## Searching crystals of space group R32 for a crystal with the mean nearest-neighbour distance I need

Out of 12 crystals of space group R32, which one has a mean nearest-neighbour distance of 2.0505 Å within 0.0300 Å? Candidates are calculated one at a time with LDA in the unnamed plane-wave code to answer this. The mean atomic mass is already known for every candidate and is listed below.

```
candidate      mean atomic mass (u)
MgZrAl2O6                        27
SrSc2ZrO6                        36
Cu5Sn                            73
BaTiAl2O6                        34
Au5Sn                           184
BaHfAl2O6                        47
Ta2VN3                           76
Sr6MgCdIr2O12                    56
MgAl2SnO6                        29
SrSc2TiO6                        32
SrSc2NbO6                        37
CrAlWN3                          51
```

Earlier results for crystals of space group R32 show that those with a higher mean atomic mass mostly have a larger mean nearest-neighbour distance, which helps guide the choice of the next candidate.

First up is Au5Sn, with a result of 2.8696 Å. Being too high, this calls for a candidate with a mean atomic mass that is lower. Ta2VN3, at 76 u, gives 2.1398 Å. Drawing a straight line through the two most recent results suggests a mean atomic mass near 63 u, so the next candidate is Sr6MgCdIr2O12, with 56 u, which yields 2.1410 Å. For Sr6MgCdIr2O12 the value went the wrong way despite the rule of thumb, which shows that the mean atomic mass alone does not decide the outcome. Even so, the search goes on. As the result lies above the target, the search continues with BaHfAl2O6, where the mean atomic mass is lower at 47 u, and obtains 1.9705 Å. The value falls short, so the next choice is CrAlWN3, whose mean atomic mass of 51 u is higher. Its result is 2.0361 Å. This is the crystal we were looking for, so the search stops here.